## Strain along [001] under uniaxial stress as a control on the density of states near the Fermi level of Fe2NiRu (P4/mmm)

Which strain along [001] under uniaxial stress gives Fe2NiRu (P4/mmm) a density of states near the Fermi level of 1.14 states/eV per atom, within 0.01 states/eV per atom, is the question here, and calculations with r2SCAN in the unnamed code settle it. A prior relaxation with PBEsol supplies the crystal structures for these calculations. Only the settings 0, +1, +2 and +3 % enter the calculations, so the answer must come from among them.

A first run at +3 % returns 1.06 states/eV per atom. The initial run, at the extreme setting, undershoots. Since nothing lies further out, the search continues inward with +2 %, which returns 1.10 states/eV per atom. The linear estimate from the last two runs points to about +1.0 %. We run the nearest available setting, +1 %, and obtain 1.15 states/eV per atom. This meets the target of 1.14 states/eV per atom within the tolerance, so no further runs are needed.

For reference, the table below gives the full sequence of runs described so far.

```
strain (%)  DOS within 0.2 eV of the Fermi level (states/eV per atom)
3                                                                1.06
2                                                                1.10
1                                                                1.15
```